Calculations with PBE in VASP were used to find the biaxial strain in the (0001) plane at which Cu3TeS3Cl (R3m) has a maximum zone-centre phonon frequency without LO shift of 341.22 cm⁻¹, within 1.00 cm⁻¹. Runs can only be carried out at the following settings: -1.6, -0.8, 0, +0.8 and +1.6 %.

A value of 326.67 cm⁻¹ was obtained from the first run, at +0.8 %. Too low a value was obtained, and one run does not show which way to go. A second run at +1.6 % gave 320.67 cm⁻¹.

The last two runs, joined by a straight line, reach the target at about -1.14 %. The run at -0.8 %, the nearest available setting, gave 340.89 cm⁻¹. With this result the target of 341.22 cm⁻¹ is reached within the tolerance, and the search was ended after three runs.